We looked for a crystal among 9 crystals with the cubic perovskite structure whose maximum zone-centre phonon frequency without LO shift is 646 cm⁻¹, within 20 cm⁻¹, calculating one candidate at a time using MACE-MPA-0+D3(BJ) in MACE. Earlier calculations give the following values of bulk modulus for the candidates.

| candidate | bulk modulus (GPa) |
|---|---|
| BaTiO3 | 180.12 |
| RbPbI3 | 17.73 |
| TlPbI3 | 21.20 |
| SrTiO3 | 179.88 |
| SrZrO3 | 161.86 |
| MgTiO3 | 173.65 |
| SrSnO3 | 147.72 |
| BaSnO3 | 140.47 |
| YAlO3 | 202.54 |

Among crystals with the cubic perovskite structure, a higher bulk modulus has mostly gone with a higher maximum zone-centre phonon frequency without LO shift in earlier results, and the search uses this. The first candidate is TlPbI3, whose maximum zone-centre phonon frequency without LO shift comes out at 99 cm⁻¹. The value falls short, which points to a crystal with a higher bulk modulus. Next is MgTiO3 (173.65 GPa), giving 643 cm⁻¹. That matches the target of 646 cm⁻¹, and the search ends with this crystal.